I looked for the share of Zn replaced by Cu that brings the mean nearest-neighbour distance of CaZn5 (P6/mmm) to 2.5512 Å, within 0.0060 Å, using PET-MAD-S 1.6 in UPET. The calculations can only be done at 0, 40, 60, 80 and 100 %. Any answer has to come from that set.

Starting at 0 %, the result is 2.6754 Å. That first value was too high, and because it came from the setting at the edge of the range, there's just one direction left to try. 40 % came next and gave 2.6113 Å. Drawing a straight line through the last two results puts the target at roughly 78 %. The closest available setting, 80 %, gives 2.5627 Å. Right direction, not enough distance. Going further to 100 % gives 2.5478 Å. Good enough, as it's inside the tolerance, and the search ends there.